## Finding the biaxial strain in its plane that gives Ga2SeS (single layer) a chosen minimum direct gap

The question is which biaxial strain in its plane brings the minimum direct gap of Ga2SeS (single layer) to 1.727 eV, within 0.030 eV. Runs with PBE in GPAW with local orbitals are used to find it. The calculations are available only at the following settings: 0, +1, +2 and +3 %.

Starting at 0 %, the calculation returns 2.115 eV. The first run was made at an extreme setting. Its result was too high. This left only the settings on one side as candidates. The next choice was +2 %, which gave 1.711 eV. This value is within the tolerance. The search ends after two runs.